At what pressure does the lattice parameter a of Ge (diamond) come to 5.660 Å, within 0.003 Å? This is settled by calculations with PET-MAD-S 1.6 in UPET. No settings other than 0, 0.5, 1 and 2 GPa were accessible to the calculations.

At 0.5 GPa, the first run yields 5.673 Å. The result is too high, and because pressure usually shortens the lattice parameters, the search moves to 2 GPa, where the value is 5.630 Å. A linear estimate from the last two runs puts the target near 0.95 GPa. The closest setting available is 1 GPa, which gives 5.658 Å. This lies within the tolerance, and the search ends after three runs.

In order of execution, the runs are as follows.

```
pressure (GPa)  a (Å)
0.5             5.673
2               5.630
1               5.658
```